On the choice of share of S replaced by Se that gives Sc4S3O3 (R32) a desired lattice parameter a

Calculations with SevenNet-l3i5 in SevenNet 0.13.0 are used to determine the share of S replaced by Se at which Sc4S3O3 (R32) attains a lattice parameter a of 5.9967 Å, to within 0.0060 Å. The calculations, however, can be carried out only at the settings 0, 33.3, 66.7 and 100 %, and the answer must therefore be sought among these values.

We begin at 0 %, where the calculation gives 5.8721 Å. The search began at an end of the available settings, where the result proved too low. With every remaining option on the opposite side, the natural next step was 33.3 %, and it produced 5.9459 Å.

Taking the last two results as lying on a straight line gives an estimate of about 56 % for the target. The closest setting available is 66.7 %, where the calculation gives 5.9730 Å. A straight line through the last two runs reaches the target at about 96 %. The nearest available setting is 100 %, which gives 5.9935 Å. This meets the target 5.9967 Å within the tolerance, which concludes the search after four runs.